# Tuning the density of GaAs (zinc blende) by share of As replaced by Sb

For GaAs (zinc blende), we need the share of As replaced by Sb at which its density comes to 5.07 g/cm³ within 0.01 g/cm³. We find it with CHGNet 0.3.0 runs in the chgnet package. We can run at 0, 25, 50, 75 and 100 % only.

Starting at 100 %, the calculation yields 5.30 g/cm³.

Since the opening run used a limiting setting and its value was too high, only one side is left to try. Running 75 % next gives 5.28 g/cm³.

Going further in the same direction, 50 % returns 5.22 g/cm³.

The direction was right, so we push on to 25 %, which gives 5.12 g/cm³.

Not far enough yet. The next run, at 0 %, yields 5.07 g/cm³.

That is close enough to the target of 5.07 g/cm³, and the search stops here.